Finding a crystal with a set surface energy among films that contain gallium

Our task is to find, among 12 films that contain gallium, a crystal whose surface energy is 1.407 J/m², within 0.040 J/m². Each candidate is calculated in turn with r2SCAN, using the unnamed plane-wave code. Earlier calculations have already provided the mean nearest-neighbour distance for all candidates. They are collected in the following table.

| candidate | crystal structure | film | mean nearest-neighbour distance (Å) |
|---|---|---|---|
| Al2GaInSbAs3(010) | Cm | 10.4 Å | 2.490 |
| InGaZnO4(11-20) | R3m | 5.0 Å | 1.930 |
| Ga2BSbAs2(11-20) | P3m1 | 3.9 Å | 2.232 |
| AlGa2SbAs2(11-20) | P3m1 | 8.2 Å | 2.469 |
| GaAlSb2(110) | I-42d | 8.7 Å | 2.648 |
| Al2GaIn3N6(010) | Cm | 10.0 Å | 1.923 |
| AlGa2N3(100) | Imm2 | 7.9 Å | 1.864 |
| Ga3As2P(100) | Imm2 | 7.9 Å | 2.369 |
| GaIn2AsP2(010) | Cc | 18.5 Å | 2.439 |
| Ga5AsP3N(100) | Imm2 | 7.5 Å | 2.220 |
| GaIn3Te4(100) | I-42m | 12.4 Å | 2.875 |
| GaAg2BS4(100) | I-4 | 11.0 Å | 2.125 |

For films that contain gallium, earlier results suggest that mean nearest-neighbour distance and surface energy mostly move in opposite directions. A candidate with a larger mean nearest-neighbour distance is therefore likely to have a lower surface energy, and we choose accordingly. Our first candidate, Ga3As2P(100), has a surface energy of 0.765 J/m². The result is below the target. We therefore try InGaZnO4(11-20), with a smaller mean nearest-neighbour distance of 1.930 Å, and obtain 1.354 J/m². The last two results, joined by a straight line, reach the target at a mean nearest-neighbour distance of roughly 1.890 Å. AlGa2N3(100), with 1.864 Å, is the nearest candidate left, and its result is 2.204 J/m². By a straight-line estimate, we want a mean nearest-neighbour distance of about 1.926 Å. The remaining candidate closest to this is Al2GaIn3N6(010), at 1.923 Å, and it gives 1.617 J/m². After four runs, the search ends without a match. Taken together, the results so far and the rule that guided the search place the wanted crystal at a mean nearest-neighbour distance between 1.923 Å and 1.930 Å, yet none of the untried candidates falls in that range. The closest result was that of InGaZnO4(11-20), at 1.354 J/m².